This section determines the share of Se replaced by S at which MgSe (wurtzite) attains a distance to the site's neighbours of 2.4765 Å, within 0.0008 Å, using HSE06 calculations carried out in the unnamed code. Calculations are available at 0, 2.78, 4.17 and 6.25 % and at no other settings.

Starting at 6.25 % gives a value of 2.4750 Å. Since the first run sat at a limit of the range and undershot, the remaining candidates all lie on one side. Of these, 4.17 % comes next, with a result of 2.4769 Å. Since this falls within the tolerance, the search is complete. Exactly 2.4765 Å would, by interpolation, correspond to roughly 4.61 %.